You wanted to know at which biaxial strain in the (111) plane Ge (diamond) has a volume per atom of 22.115 Å³, to within 0.040 Å³. I ran LDA in CP2K 2026.2 at several settings to find out. Runs are possible at -0.75, 0, +0.75 and +1.5 % and at no setting in between.

The first run, at 0 %, gave 21.854 Å³.

With the current value too low, and given that stretching a crystal usually gives it more volume, the sensible next step was +0.75 %. It produced 22.122 Å³. With that, the target of 22.115 Å³ is met within the tolerance, and the search is done.